At what biaxial strain in the (0001) plane does the mean nearest-neighbour distance of SiC (P3m1) reach 1.9064 Å, within 0.0004 Å? To be settled by PBE calculations in GPAW. We are restricted to 0, +1, +2 and +3 %. Any other setting cannot be run.

Starting at 0 % gives 1.8982 Å. The result is too low, and stretching a crystal usually moves its atoms apart. Moved to +2 % accordingly, which gives 1.9056 Å.

The change was in the right direction but too small. Continued to +3 %, which gives 1.9066 Å. That meets the target of 1.9064 Å within tolerance. No further runs needed. An interpolation between the runs puts the exact value of 1.9064 Å at about +2.80 %.